This study addressed the strain along [010] under uniaxial stress required for a transverse strain of -0.28 % in Ge3SnO8 (Immm), within 0.06 %. The transverse strain was calculated with rigid-ion Morse using LAMMPS. Only the settings -2.4, -1.2, +1.2 and +2.4 % were available for the calculations.

The search began at -1.2 %, which gave 0.29 %. The result was too high, so the next setting was taken on the side indicated by the relation that a crystal that is stretched in one direction usually shrinks across it. +1.2 % was then calculated, giving -0.27 %. With this value within the tolerance, the search ended.